Which strain along [001] under uniaxial stress brings the minimum direct gap of TaNb3Ga4O16 (C2) to 4.970 eV, within 0.004 eV? Calculations with G0W0@r2SCAN, done in VASP, settle this. Before these calculations, the structures had been relaxed with HSE06. Runs are possible only at -3.6, -2.4, -1.2 and 0 %.

Start at 0 %. The run gives 5.054 eV. The value from the first run is too high. That run used an extreme setting, so only one direction is left. We take -1.2 % next. The result is 5.036 eV.

The step helped, but more is needed. At -3.6 %, the run gives 4.970 eV. This is within the tolerance. The search ends.